We search 9 crystals of space group R-3m for one with a bulk modulus of 44.79 GPa to within 8.00 GPa, running PET-MAD-S 1.6 calculations in UPET 0.3.1 one candidate at a time. Earlier calculations give the mean nearest-neighbour distance of each candidate, listed below.

| candidate | mean nearest-neighbour distance (Å) |
|---|---|
| ZrNb3N4 | 2.224 |
| ScGaSb2 | 2.900 |
| Hf2Mo2CN3 | 2.214 |
| BaPbCl2F2 | 2.827 |
| ScGaN2 | 2.163 |
| Zr3HfN4 | 2.276 |
| Sc3AlN4 | 2.176 |
| BaCdF4 | 2.379 |
| MgZnSe2 | 2.687 |

We let earlier results for crystals of space group R-3m guide the choice. In those, the ones with a larger mean nearest-neighbour distance mostly have a lower bulk modulus.

The first candidate is BaCdF4, with a bulk modulus of 76.43 GPa.

Since the result is above the target, we pick a crystal with a larger mean nearest-neighbour distance, namely MgZnSe2 (2.687 Å). It gives 71.37 GPa.

That is too high, so the next candidate should have a larger mean nearest-neighbour distance: BaPbCl2F2, with 2.827 Å. It gives 36.40 GPa.

This search ends without a hit. The guiding rule, together with the three runs made, suggests a mean nearest-neighbour distance somewhere from 2.687 Å to 2.827 Å, yet every candidate left to try sits outside that range. The nearest value came from BaPbCl2F2, at 36.40 GPa.